## Which of the crystals that contain iridium meets a target maximum zone-centre phonon frequency without LO shift

This search uses MACE-MPA-0 in MACE to calculate the maximum zone-centre phonon frequency without LO shift of 10 crystals that contain iridium, one at a time, until one comes to 198.8 cm⁻¹ within 8.0 cm⁻¹. The table below shows each candidate's mean nearest-neighbour distance, as found in earlier calculations.

| candidate | mean nearest-neighbour distance (Å) |
|---|---|
| CoPdIr2Si8 (R-3m) | 2.407 |
| FePdIr6 (P4/mmm) | 2.697 |
| FeNi4Ir2Ge (P4/mmm) | 2.536 |
| BaNbIr6Si4 (P6/mmm) | 2.542 |
| Fe3Ir6Si2Ge (P-3m1) | 2.503 |
| PtIr2RuSi4 (Pm) | 2.424 |
| NiIr4Si10 (I4/m) | 2.409 |
| TiAlCuIr (F-43m) | 2.643 |
| AlCuIr (P3m1) | 2.532 |
| IrRu (P4/mmm) | 2.714 |

In earlier results for crystals that contain iridium, a lower maximum zone-centre phonon frequency without LO shift mostly came with a larger mean nearest-neighbour distance, so the mean nearest-neighbour distance serves as a guide.

For the first candidate, TiAlCuIr, the calculated maximum zone-centre phonon frequency without LO shift is 285.6 cm⁻¹. Above target. Next is IrRu, chosen for its larger mean nearest-neighbour distance (2.714 Å), and it gives 139.0 cm⁻¹. A straight line through the last two results puts the target at a mean nearest-neighbour distance of about 2.685 Å. Of the crystals left, FePdIr6 comes nearest, at 2.697 Å, and gives 198.0 cm⁻¹. This crystal meets the target, so the search is done.